Which of 8 crystals of space group P-6m2 has a transverse speed of sound of 2.56 km/s, within 0.08 km/s? Candidates are calculated one by one with PBEsol in the unnamed code.

Candidates and their mean nearest-neighbour distance, from earlier calculations:

| candidate | mean nearest-neighbour distance (Å) |
|---|---|
| Zr2TiNbN4 | 2.1880 |
| Ti4InGeC2 | 2.2915 |
| HfNb5N6 | 2.1951 |
| ZrTaCu2 | 2.7600 |
| ZrHfNb2N4 | 2.2117 |
| TaNb2CN2 | 2.2105 |
| ZrNb3N4 | 2.1962 |
| TiW2CN2 | 2.1532 |

For crystals of space group P-6m2, a larger mean nearest-neighbour distance has mostly come with a lower transverse speed of sound in earlier results, and the choice uses this.

TaNb2CN2 comes first, with a transverse speed of sound of 4.46 km/s. Above target, so ZrTaCu2 is chosen for its larger mean nearest-neighbour distance of 2.7600 Å. It yields 1.96 km/s. To bring the value up, the next candidate has a smaller mean nearest-neighbour distance: Ti4InGeC2 (2.2915 Å). It returns 4.29 km/s. In total, three runs were made. Following the rule that guided the search, the results point to a mean nearest-neighbour distance between 2.2915 Å and 2.7600 Å. No untried candidate has a mean nearest-neighbour distance there. The closest one was ZrTaCu2, at 1.96 km/s. This ends the search without a match.